The target is a volume per atom of 10.744 Å³ for TiNbC2 (P4/mmm), within 0.009 Å³. The setting to vary is pressure. Each run uses revPBE in GPAW 26.7.0. The settings at which a calculation may be performed are restricted to 0, 1.5, 3 and 4.5 GPa.

The first result is 10.860 Å³. It comes from the run at 0 GPa. So far the result was too high. It is known that pressure lowers the volume per atom. That pointed to 1.5 GPa as the next setting. The run gave 10.801 Å³. A linear estimate puts the target near 2.9 GPa. The nearest setting available is 3 GPa. There the result is 10.743 Å³. The value is close enough to the target. No further runs are needed.